Finding the strain along [11-20] under uniaxial stress that gives Nb3W2Mo (P3m1) the wanted density

The goal is a density of 12.082 g/cm³ for Nb3W2Mo (P3m1), within 0.004 g/cm³. We vary the strain along [11-20] under uniaxial stress and calculate each setting with PET-OMat-S in UPET. Only -1.6, -0.8, 0, +0.8 and +1.6 % are available as settings for the runs.

Our first run uses +0.8 % and returns 12.038 g/cm³.

The current value is too low. Physics tells us that stretching a crystal usually lowers its density. On that basis we pick -0.8 % next and get 12.080 g/cm³. With this result inside the tolerance, the search is complete.